**Target band gap among crystals that contain magnesium**

A band gap of 0.5 eV, within 0.1 eV, is looked for among 8 crystals that contain magnesium. Candidates are calculated singly with LDA in GPAW. Prior to these calculations, the structures were relaxed with r2SCAN+rVV10.

Known values of mean atomic mass for all candidates are given in the following table.

```
candidate  structure  mean atomic mass (u)
MgSnP2S6          C2                    40
MgSnO2          P4mm                    44
MgSnSe2       P4/nmm                    75
MgSnO2        P4/nmm                    44
MgSnS2        P4/nmm                    52
MgGe5O6         Pmm2                    40
MgZrGe2O5       P3m1                    38
MgSnTeSe       P-6m2                    87
```

For crystals that contain magnesium, earlier results indicate that the band gap is mostly smaller when the mean atomic mass is higher. This trend was applied when selecting candidates. MgSnO2 (P4mm) is calculated first, and its band gap comes out as 1.5 eV. With the result above the target, MgSnSe2 is calculated next, as its mean atomic mass of 75 u is higher. This yields 0.3 eV. Since the value is too low, a lower mean atomic mass is looked for. MgSnS2 (52 u) is chosen and gives 0.5 eV. This crystal is therefore the one that was sought, and the search ends after three runs.